A search over uniaxial strain along x for a given energy above the undeformed crystal in BN (P6_3/mmc)

We want to find the uniaxial strain along x at which BN (P6_3/mmc) has an energy above the undeformed crystal of 14 meV/atom, within 1 meV/atom. The runs are done with PBE+D3(BJ), using the unnamed code. We should keep in mind that runs can only be made at the following settings: +0.6, +1.2, +2.4 and +3 %.

The first run, at +0.6 %, gives 1 meV/atom. The value so far is too low. Since the energy rises as the crystal is deformed further, the next setting should lie on the side this indicates, and so we take +1.2 %, which gives 4 meV/atom. The last step went the right way but not far enough, so we go on to +2.4 %. This gives 14 meV/atom. That lies within the tolerance of the target, so the search ends here.